This section looks for the biaxial strain in the (001) plane that gives Pb2TeSe (P4/mmm) a density of 8.197 g/cm³, allowing a tolerance of 0.030 g/cm³. The calculations were carried out with LDA in GPAW. Because the available runs cover just 0, +1, +2 and +3 %, the question can only be answered to the resolution of these settings.

At 0 %, the first calculation gives 8.602 g/cm³.

It is known that stretching a crystal usually lowers its density. As the result up to this point was too high, this pointed towards +2 %, which gave 8.288 g/cm³.

The last two runs, joined by a straight line, point to about +2.6 %. At +3 %, the closest setting to that, the value is 8.138 g/cm³.

Although 8.197 g/cm³ falls between the results for the adjacent settings +2 % and +3 %, neither result is within the tolerance, so no suitable setting was found. The best available is +3 %, which gives 8.138 g/cm³. A linear estimate between the two places the target at about +2.6 %.